This section identifies which of 11 crystals that contain tantalum reaches a density of states near the Fermi level of 0.34 states/eV per atom to within 0.02 states/eV per atom. Each candidate is calculated in turn with PBE in GPAW.

Values of mean nearest-neighbour distance for all candidates, known from earlier calculations, are collected in the table below.

```
candidate	structure	mean nearest-neighbour distance (Å)
TaNbN	P4/nmm	2.2284
Ti3TaSi4	Pmmm	2.6016
HfTaSi4	F222	2.5991
TaVC	P3m1	2.1005
TaWCN	P3m1	2.2140
Ta2SiN	P4/mmm	2.3990
TaW	P2/m	2.7493
TaWB2	R-3m	2.2534
TaRu2	cubic Laves	2.6912
TaW2CN2	Amm2	2.2043
TaInS2	P-6m2	2.5854
```

The choice of candidates follows a trend from earlier results for crystals that contain tantalum: a larger mean nearest-neighbour distance mostly comes with a higher density of states near the Fermi level. The first candidate is TaWCN, with a calculated density of states near the Fermi level of 0.30 states/eV per atom. This is below the target, so a crystal with a larger mean nearest-neighbour distance is next: TaWB2, with 2.2534 Å. It gives 0.35 states/eV per atom. This crystal is therefore the one sought, found after two runs.